We have 8 films that contain oxygen. We want one with an electron affinity of 4.630 eV, give or take 0.100 eV. Each candidate is calculated in turn, using r2SCAN in the unnamed code. We already know the band gap of every candidate from earlier calculations. Here they are.

| candidate | crystal structure | film | band gap (eV) |
|---|---|---|---|
| ZrTiO4(110) | C2/m | 11.0 Å | 3.69 |
| KCaCO3F(11-20) | P-6m2 | 7.7 Å | 4.57 |
| ScZnAlO4(11-20) | R3m | 6.4 Å | 3.73 |
| In2Ge2O7(110) | C2/m | 15.7 Å | 2.37 |
| ZrHfO4(001) | P-42_1m | 6.4 Å | 4.55 |
| LaBiO4(001) | C2/c | 6.2 Å | 1.24 |
| YNbO4(100) | P2_1 | 15.3 Å | 3.14 |
| SiGeN2O(100) | P2_1 | 14.3 Å | 3.61 |

Here a rule from films that contain oxygen helps. As the band gap goes up, the electron affinity mostly goes down in these crystals. We choose accordingly.

The first candidate is ZrHfO4(001). Its electron affinity comes out at 2.016 eV.

To bring the value up, the next candidate has a smaller band gap: In2Ge2O7(110) (2.37 eV). The result is 5.341 eV.

From a straight line through the last two results, we expect the target near a band gap of 2.84 eV. Among those left, YNbO4(100) is nearest, with 3.14 eV. There we get 3.925 eV.

So far, nothing fits. Our rule, applied to the results, narrows the band gap to the range from 2.37 eV to 3.14 eV. We have no untried crystal in that range. The best we found was YNbO4(100), at 3.925 eV.